We searched for the biaxial strain in the (0001) plane that brings the band gap of BaSrO2 (R-3m) to 3.94 eV within 0.01 eV, calculating each setting with HSEsol in the unnamed plane-wave code. Before the calculations, the structures were relaxed with a different method, PBE. Calculations are available only at -4.5, -3, -1.5 and 0 %, so the answer is limited to these settings.

At -1.5 %, the starting point, the result is 3.91 eV.

Since the value is too low and one run cannot tell which way to go, we checked 0 % as well and found 3.95 eV.

This is within the tolerance, which ends the search after two runs.

Between the runs, an interpolation places the exact value of 3.94 eV at roughly -0.38 %.